The search covers 11 crystals of three elements. Target: an effective hole mass of 0.46 mₑ, within 0.05 mₑ. Each candidate is calculated in turn, with HSE06 in the unnamed code. Earlier calculations supply the minimum direct gap for each candidate. The table below gives them.

```
candidate,structure,minimum direct gap (eV)
TiSiC2,P-4m2,1.640
SrPbO3,I4/mcm,0.861
TaAgO3,cubic perovskite,3.774
MgZnSe2,R3m,2.686
SrSnO3,Pnma,3.647
Bi2SeO2,I4/mmm,2.186
ScIn3C3,P6_3/mmc,1.113
GaAlAs2,P3m1,1.622
LuIn3C3,P6_3/mmc,0.991
Li9BiSb2,Immm,1.148
YIn3C3,P6_3/mmc,1.095
```

Among crystals of three elements, a larger minimum direct gap mostly goes with a larger effective hole mass. Earlier results show this. The choice of candidate follows it.

The first candidate is YIn3C3. Its effective hole mass comes out at 0.23 mₑ. That is too low. The next candidate has a larger minimum direct gap: GaAlAs2, at 1.622 eV. It gives 0.22 mₑ. The rule of thumb fails for GaAlAs2. The result moved away from the target. The minimum direct gap is only a partial guide. A larger minimum direct gap is sought because the last value is too low. The candidate Bi2SeO2 (2.186 eV) is taken and gives 0.46 mₑ. This crystal fits the requirement. No further candidates are needed.